**Screening crystals that contain zinc by formation energy**

Among 13 crystals that contain zinc, one with a formation energy of −1.889 eV/atom is sought. The tolerance is 0.050 eV/atom. Candidates are calculated one after the other with r2SCAN in VASP 6.6.1. The mean atomic mass of every candidate is already known. It is listed below.

| candidate | mean atomic mass (u) |
|---|---|
| MgZnS2 (P4/mmm) | 38.5 |
| Zn2SiGeAs4 (Ama2) | 66.4 |
| Zn3CdO4 (Pm-3m) | 46.6 |
| ZnGaInTe4 (I-4) | 108.6 |
| ZnSiSb2 (I-42d) | 84.2 |
| Mg3Zn3In4N8 (C2) | 46.7 |
| ZrZn4SiGeSnN8 (P1) | 42.8 |
| Zn3Cd2HgS6 (P1) | 67.8 |
| MgZn2SeS2 (I-4m2) | 49.7 |
| Zn2Pb2SbAsP2 (P1) | 100.5 |
| Mg2ZnSnO4 (Cmmm) | 37.1 |
| MgZnCd3Te5 (R3m) | 106.5 |
| Mg2ZnCd2Hg3Te8 (Cm) | 122.6 |

Earlier results cover crystals that contain zinc. In them, a higher formation energy usually accompanies a higher mean atomic mass. That trend guides which candidate comes next.

The first candidate is MgZnS2. Its formation energy comes out at −1.167 eV/atom.

That is too high. The next candidate has a lower mean atomic mass. It is Mg2ZnSnO4, with a mean atomic mass of 37.1 u. It gives −1.891 eV/atom.

With −1.891 eV/atom, Mg2ZnSnO4 is close enough to −1.889 eV/atom. The search ends here.